## Search over the biaxial strain in the (0001) plane for a target strain normal to the plane of Ta5Al2C3 (R-3m)

The question was at which biaxial strain in the (0001) plane Ta5Al2C3 (R-3m) would have a strain normal to the plane of -0.7 %, to within 0.2 %. Calculations with MACE-MPA-0 in MACE 0.3.16 were used to answer it. The only settings at which runs could be carried out were -2, -1, +1 and +2 %.

At -1 %, the first calculation gave 0.9 %. At this point the value was too high. From physics, a crystal that is stretched in a plane usually gets thinner across it. Following this, +2 % was run next and gave -1.5 %. From a straight line through the two most recent runs, the target lay at about +1.0 %. The next run was made at +1 %, the nearest available setting, and gave -0.8 %. Since this lay within the tolerance, no further runs were needed, and three runs had been made in total.